This page tracks a search through 15 films that contain selenium for an ionisation energy of 4.557 eV within 0.080 eV, with each candidate calculated separately in Quantum ESPRESSO at the PBE level. From previous calculations we already know the mean nearest-neighbour distance of each candidate. These values are listed here.

```
candidate          crystal structure                     film  mean nearest-neighbour distance (Å)
Si4SeO7(110)                       –  12 Å, Se at the surface                                1.662
ZnCd2SeS2(11-20)                P3m1                    4.1 Å                                2.404
Cd5Te3Se2(110)                     –  12 Å, Se at the surface                                2.744
CdHg4Se5(100)                  I-4m2                    4.4 Å                                2.614
KAg3Se2(110)                    C2/m                    8.5 Å                                2.638
AlInCu2Se4(11-20)              P-3m1                    7.9 Å                                2.375
Cd4Te3Se(010)                     Cm                    6.9 Å                                2.740
Y2Al2SeO5(11-20)                   –  11 Å, Se at the surface                                2.009
Li3PSe2S2(110)                  Fmm2                    8.7 Å                                2.251
Sr2SeS(110)                   P4/mmm                   12.4 Å                                3.030
Na2Se(110)              antifluorite                   14.5 Å                                2.919
Cd2HgTe2Se(100)                I-4m2                    6.9 Å                                2.744
SrCo2SeC(100)                   I4mm                    7.2 Å                                2.137
Hg5Te3Se2(100)                    C2                   20.5 Å                                2.692
Zn2Cd3Se3S2(010)                  Cm                    6.2 Å                                2.436
```

Since earlier results for films that contain selenium show that those with a larger mean nearest-neighbour distance mostly have a lower ionisation energy, we let the mean nearest-neighbour distance guide which candidate comes next. A first calculation for KAg3Se2(110) gives an ionisation energy of 5.005 eV. That is too high, so a crystal with a larger mean nearest-neighbour distance is next: Na2Se(110), whose mean nearest-neighbour distance is 2.919 Å. It gives 4.601 eV. With this result the search is complete, as this crystal is the one we set out to find.